The question is which biaxial strain in its plane brings the electron affinity of BiSbSe3 (single layer) to 4.89 eV, within 0.03 eV. Calculations with PBE in GPAW answer it. The set of possible settings is limited to -1.2, 0, +1.2 and +2.4 %.

At 0 %, the first result is 5.08 eV. The value exceeds the target. One run cannot show which way to go. A second run at +2.4 % gives 5.40 eV. A straight line through the last two runs reaches the target near -1.4 %. The nearest available setting is -1.2 %. It gives 4.90 eV. The result lies within the tolerance. No further runs are needed.